### Matching a target effective electron mass within crystals of four elements

Using LDA in Quantum ESPRESSO, we calculate the effective electron mass of 13 crystals of four elements one by one until one reaches 0.663 mₑ within 0.070 mₑ. The crystal structures stem from an earlier PBE relaxation.

The following table collects the minimum direct gap of the candidates, taken from earlier calculations.

```
candidate	minimum direct gap (eV)
Ba2ZrTiO6 (Amm2)	3.06
Mg4NbInO8 (I-4)	2.55
AlIn2AsP2 (P3m1)	0.58
YScSi2O7 (C2)	4.69
Y2ScInN4 (C2/m)	1.36
HfSi2SnO8 (I-4m2)	2.50
Na2TaNbO6 (R3)	2.65
HfSi2GeO8 (I-4m2)	1.22
Ba2HfTiO6 (Fm-3m)	2.34
AlGa2As2P (I-4m2)	0.87
Na2GaCoO4 (P-3m1)	1.04
AlGaInN3 (P3m1)	1.76
Al3BP2N2 (Pm)	0.67
```

Earlier work on crystals of four elements shows the effective electron mass mostly rising together with the minimum direct gap, so candidates with a larger minimum direct gap are expected to have a larger effective electron mass.

The first candidate is AlGa2As2P, and its effective electron mass comes out as 0.057 mₑ. The value falls short, so we move to AlGaInN3, with a larger minimum direct gap of 1.76 eV. It returns 0.261 mₑ. From a linear estimate, the target lies at a minimum direct gap of about 3.51 eV. Among the candidates left, Ba2ZrTiO6 is closest with 3.06 eV, giving 0.712 mₑ. This crystal meets 0.663 mₑ, and the search concludes.